We want the thickness of a film with (11-20) faces at which the surface energy of HfSe (WC type) reaches 1.383 J/m², within 0.020 J/m², and we find it with PBEsol calculations in VASP 6.6.1. We can only run calculations at 3.5, 5.2, 7 and 8.7 Å, so those are the settings we have to work with.

We start at 7 Å and get 1.673 J/m². That is too high, and one run doesn't tell us which way to go, so we try 3.5 Å next, which gives 1.381 J/m². That is within the tolerance, so we stop here after two runs.